Minimum direct gap among crystals that contain nitrogen

Among 14 crystals that contain nitrogen, the one sought has a minimum direct gap of 0.49 eV, allowing 0.10 eV. Its minimum direct gap is obtained candidate by candidate with PBE in CP2K 2026.2. Relaxed structures served as input, obtained beforehand with LDA. Known values of mean atomic mass for all candidates are listed below.

| candidate | mean atomic mass (u) |
|---|---|
| TaNO (P2_1/c) | 70.32 |
| Al4GaInN6 (P3m1) | 31.38 |
| Al2Ga3InN6 (Cm) | 38.50 |
| Ge5SnN8 (I-4) | 42.42 |
| ScGaN2 (C2/m) | 35.67 |
| Os2P2NCl (Pc) | 81.98 |
| ZrSi5N8 (I-4) | 24.55 |
| Hf2GeN4 (P2_1/m) | 69.38 |
| Al5GaN6 (P31m) | 24.06 |
| ScAlN2 (C2/m) | 24.99 |
| YSc3In2N6 (C2/m) | 44.79 |
| Lu3GaInN5 (R3m) | 77.95 |
| Ga3AlN4 (Cm) | 36.52 |
| Ta3Al3N8 (P-6) | 52.56 |

Within crystals that contain nitrogen, earlier results link a higher mean atomic mass to a smaller minimum direct gap in most cases, which guides the choice of candidates. The search opens with Ge5SnN8, whose minimum direct gap comes out as 1.74 eV. Since the result exceeds the target, Hf2GeN4 follows, its mean atomic mass being higher at 69.38 u. The result is 1.68 eV. With the result too high, Os2P2NCl is chosen for its higher mean atomic mass of 81.98 u. It returns 0.49 eV. The search ends here, since this crystal meets the target of 0.49 eV.